Finding the pressure that gives In2NiCu2Ag (P-6m2) a chosen mean nearest-neighbour distance

At which pressure does the mean nearest-neighbour distance of In2NiCu2Ag (P-6m2) equal 2.607 Å, within 0.001 Å? Calculations with PBE in VASP settle it. Settings are fixed in advance. They are 0, 1.5, 3 and 4.5 GPa, and runs are possible at these only.

The opening run uses 0 GPa. It yields 2.617 Å.

The value so far is too high. It is known that pressure usually brings the atoms closer together. The next setting is therefore 1.5 GPa. It gives 2.606 Å.

The result meets the target of 2.607 Å within the tolerance. The search stops after two runs.